Among 10 crystals that contain gallium, I look for one with a formation energy of -0.36 eV/atom, within 0.02 eV/atom, calculating one candidate at a time with PET-OMat-S in UPET 0.3.1. The table below lists the volume per atom of each candidate from earlier calculations.

| candidate | structure | volume per atom (Å³) |
|---|---|---|
| Ga2AsP | Pmn2_1 | 22.29 |
| Ga2NiTe4 | P-42m | 29.66 |
| Ga2RhRu | P4/mmm | 13.91 |
| AlGa5P6 | P3m1 | 20.90 |
| GaIn4As4P | I4mm | 22.78 |
| Ga3InSb4 | P3m1 | 31.69 |
| Ga3InSbP3 | Pmm2 | 24.14 |
| GaAgHg2Te4 | I-42m | 34.27 |
| ScGa3N4 | Pm | 12.47 |
| Al3Ga3In2N8 | Pm | 12.32 |

I let earlier results for crystals that contain gallium guide the choice. In those, the formation energy is mostly higher where the volume per atom is larger. Ga3InSbP3 goes first, at -0.26 eV/atom. Too high, so I move to a smaller volume per atom. Ga2AsP has 22.29 Å³ and comes out at -0.36 eV/atom. That is within the tolerance, so this is the crystal the search was for.